# Matching a wanted mean nearest-neighbour distance among crystals that contain carbon

Which of 11 crystals that contain carbon has a mean nearest-neighbour distance of 2.111 Å, within 0.010 Å? We calculate the mean nearest-neighbour distance of one candidate at a time with LDA in SIESTA 5.4.2. The mean atomic mass of every candidate is already known, as the table below lists.

<table>
<tr><th>candidate</th><th>mean atomic mass (u)</th></tr>
<tr><td>ZrSi7Ge3C5 (Pm)</td><td>35.4</td></tr>
<tr><td>TaNbC2 (P4/mmm)</td><td>74.5</td></tr>
<tr><td>NbC (WC type)</td><td>52.5</td></tr>
<tr><td>VBiC2 (R3m)</td><td>71.0</td></tr>
<tr><td>Ti4WC2N3 (R3m)</td><td>44.1</td></tr>
<tr><td>In4GeC2 (R3m)</td><td>79.4</td></tr>
<tr><td>GeSiC2 (Pmm2)</td><td>31.2</td></tr>
<tr><td>W3C (Pnma)</td><td>140.9</td></tr>
<tr><td>TaWCN (R3m)</td><td>97.7</td></tr>
<tr><td>Si3C2 (Imm2)</td><td>21.7</td></tr>
<tr><td>TaNb3C4 (P-6m2)</td><td>63.5</td></tr>
</table>

For crystals that contain carbon, earlier results link the two properties: where the mean atomic mass is higher, the mean nearest-neighbour distance is mostly larger too. That pattern steers the search.

For In4GeC2, the first candidate, the calculation returns 2.395 Å. That is too high, so we pick a crystal with a lower mean atomic mass: Si3C2, with 21.7 u. It gives 1.932 Å. A straight line through the last two results puts the target at a mean atomic mass of about 44.0 u. Of the remaining candidates, Ti4WC2N3 comes nearest with 44.1 u, and it gives 2.105 Å. This is the crystal the search is after, found after three runs.